**The shear modulus of crystals of space group P2/m: a search for a given value**

Among 15 crystals of space group P2/m, a crystal with a shear modulus of 96 GPa within 4 GPa is sought. The candidates are calculated one after another with PBE in the unnamed code.

Values of the mean nearest-neighbour distance are available from earlier calculations for all candidates and are collected in the table below.

| candidate | mean nearest-neighbour distance (Å) |
|---|---|
| Pb4Te2SeS | 3.12 |
| SiSn3O8 | 1.96 |
| TaVW2 | 2.71 |
| Ge4Te2SeS | 2.84 |
| SiGe2SnO8 | 1.88 |
| NaLiSn4As4 | 2.77 |
| TiTaAl8 | 2.79 |
| Sr3Mg3N4 | 2.21 |
| SiGeSn2O8 | 1.90 |
| KLaZrTiO6 | 2.13 |
| ReW3 | 2.73 |
| Mg3HgO4 | 2.18 |
| Mg3CdO4 | 2.17 |
| Mg3Zn3N4 | 1.98 |
| Mg3CuO4 | 2.11 |

In earlier results for crystals of space group P2/m, crystals with a larger mean nearest-neighbour distance were mostly found to have a lower shear modulus, and this was taken into account in choosing the next candidate. The first candidate is Mg3CdO4, for which a shear modulus of 83 GPa is obtained. The value is too low, and Mg3Zn3N4, having a smaller mean nearest-neighbour distance of 1.98 Å, is therefore examined. It gives 40 GPa. For Mg3Zn3N4, the result departs from the target rather than approaching it, which shows that the mean nearest-neighbour distance does not fully determine the outcome. The search proceeds. To raise the result, a crystal with a smaller mean nearest-neighbour distance is selected: SiGe2SnO8 (1.88 Å). Its calculation yields 120 GPa. Linear estimation based on the previous two results points to a mean nearest-neighbour distance of about 1.91 Å. Accordingly, SiGeSn2O8, with 1.90 Å, is calculated next, giving 109 GPa. This result is too high, so a crystal with a larger mean nearest-neighbour distance is taken next: SiSn3O8, with a mean nearest-neighbour distance of 1.96 Å. It gives 95 GPa. This crystal meets the target within the tolerance and is thus the one being looked for.